Here's the question. At what pressure does the density of RbIn2MoF6 (Fm-3m) reach 4.885 g/cm³, within 0.040 g/cm³? We answer it with PBE calculations in VASP. We can't pick any setting we like. We can run at 0, 2, 4, 6 and 8 GPa, and only there.

The first run is at 0 GPa, and it gives 4.189 g/cm³.

So far the value is too low. We know that pressure raises the density. So the next setting is 2 GPa. It gives 4.413 g/cm³.

Put a straight line through those two points. The target sits at roughly 6.2 GPa. We run 6 GPa, the nearest setting, and get 4.755 g/cm³.

A linear estimate from the last two runs says about 7.5 GPa. Closest available is 8 GPa. It gives 4.896 g/cm³.

That does it. The value at 8 GPa is 4.896 g/cm³, within range of 4.885 g/cm³.